Using biaxial strain in the (001) plane to steer MgCdS2 (P-4m2) toward a chosen minimum direct gap

The aim is to find the biaxial strain in the (001) plane at which MgCdS2 (P-4m2) has a minimum direct gap of 3.315 eV, to within 0.004 eV. The runs use G0W0@PBE in VASP. These calculations start from structures that had already been relaxed with PBEsol. We can only run the calculations at 0, +1, +2 and +3 %.

The search opens with a run at 0 %, which gives 3.337 eV.

The value from the first run, made at the extreme setting, is too high. With only one direction left, we take +2 % next. The result is 3.318 eV. This is within the tolerance, so the search ends here.